Which of 8 crystals of three elements has an effective hole mass of 0.69 mₑ, within 0.07 mₑ? The effective hole mass is calculated with r2SCAN in the unnamed plane-wave code, one candidate at a time. For each candidate, the band gap is already known from earlier calculations and is given below.

\begin{tabular}{lrr}
\hline
candidate & structure & band gap (eV) \\
\hline
CdSiAs2 & I-42d & 1.089 \\
Al3InO6 & R-3 & 4.561 \\
TaNb5O15 & P1 & 3.087 \\
Ag4Br3Cl & P-43m & 1.557 \\
Ga2GeTe & I-42d & 0.690 \\
TiSiO4 & P-3m1 & 3.765 \\
Al5AsP4 & I-4 & 1.888 \\
Sr5TeSe4 & I4/m & 2.530 \\
\hline
\end{tabular}

Among crystals of three elements, a larger band gap has mostly gone with a larger effective hole mass in earlier results, and the search uses this as a guide.

For the first candidate, Ga2GeTe, the calculated effective hole mass is 0.10 mₑ. The result lies below the target. The next candidate therefore has a larger band gap: Ag4Br3Cl, at 1.557 eV, which gives 0.71 mₑ. This matches the target of 0.69 mₑ, so the search stops with this crystal.